To identify the biaxial strain in the (001) plane giving a mean nearest-neighbour distance of 2.4353 Å (tolerance 0.0010 Å) for SiGe (zinc blende), we performed PET-OMat-S calculations in UPET at several settings. Runs are available at -1, -0.5, 0, +0.5 and +1 % and at no other settings.

The initial setting of 0 % results in 2.4249 Å. The current value is too low. As stretching a crystal usually moves its atoms apart, the appropriate next setting is +0.5 %, and this yields 2.4295 Å. From the last two runs, a linear estimate puts the target at approximately +1.13 %. At +1 %, the closest available setting, the value is 2.4347 Å. This lies within the tolerance, and the search ends here.